r2SCAN calculations in VASP 6.6.1, one candidate at a time, are used to find which of 10 crystals that contain niobium has a formation energy of -3.1633 eV/atom to within 0.1000 eV/atom. The candidates and their mean nearest-neighbour distances, as found in earlier calculations, are as follows.

| candidate | structure | mean nearest-neighbour distance (Å) |
|---|---|---|
| SrCaNb2O6 | Imm2 | 2.1171 |
| TiNb2WC4 | P3m1 | 2.0692 |
| Nb3RuO8 | Immm | 2.0065 |
| NbSbC2 | P6_3mc | 2.1030 |
| TiNbO4 | Pmn2_1 | 1.9695 |
| TiNbAl6 | C2/m | 2.6992 |
| Ta2NbPN2 | Pm | 2.1482 |
| Lu2NbAlO7 | Cm | 1.8780 |
| NbReW | Cmmm | 2.7193 |
| NbMo3C2N2 | Pm | 2.1865 |

For crystals that contain niobium, earlier results link mean nearest-neighbour distance and formation energy: where the mean nearest-neighbour distance is larger, the formation energy is mostly higher as well. This sets the order of the search. TiNbAl6 is calculated first and gives -0.4619 eV/atom. To bring the value down, NbMo3C2N2 is chosen for its smaller mean nearest-neighbour distance (2.1865 Å). Result: -0.4330 eV/atom. The result for NbMo3C2N2 moved away from the target, against the rule of thumb. Mean nearest-neighbour distance is not all that counts. The search continues. To bring the value down, Lu2NbAlO7 is chosen for its smaller mean nearest-neighbour distance (1.8780 Å). Result: -3.4804 eV/atom. Drawing a straight line through the last two results gives about 1.9101 Å for the mean nearest-neighbour distance. Of those left, TiNbO4 (1.9695 Å) is nearest: -3.0899 eV/atom. This crystal matches the target within the tolerance, which ends the search after four runs.